## Finding the pressure that gives NaCNO (R3m) a target lattice parameter a

I look for the pressure at which the lattice parameter a of NaCNO (R3m) comes to 3.265 Å, within 0.020 Å, using r2SCAN in GPAW. Only the settings 0, 2, 4 and 8 GPa can be calculated here.

My first run is at 0 GPa and yields 3.577 Å. The last result was too high. Since pressure usually shortens the lattice parameters, the target lies toward 2 GPa, and that run gave 3.473 Å. The last step went the right way but not far enough, so I go on to 8 GPa. It gives 3.271 Å. This falls within the tolerance, so I ended the search.